# Finding the biaxial strain in the (001) plane that gives VCr4CuS8 (F-43m) a target mean nearest-neighbour distance

Calculations with MACE-MPA-0 in MACE 0.3.16 are used to find out at which biaxial strain in the (001) plane the mean nearest-neighbour distance of VCr4CuS8 (F-43m) equals 2.3027 Å, to within 0.0020 Å. No run can be made at settings other than -3, -1.5, 0, +1.5 and +3 %.

The first run, at 0 %, gives 2.3231 Å.
The next setting follows from the fact that stretching a crystal usually moves its atoms apart. Since the value so far is too high, the run is made at -1.5 %, and the result is 2.3116 Å.
A linear estimate from the last two results places the target near -2.7 %. The next run is therefore at -3 %, the closest setting available, and it gives 2.3015 Å.
This value matches 2.3027 Å within the tolerance, which ends the search.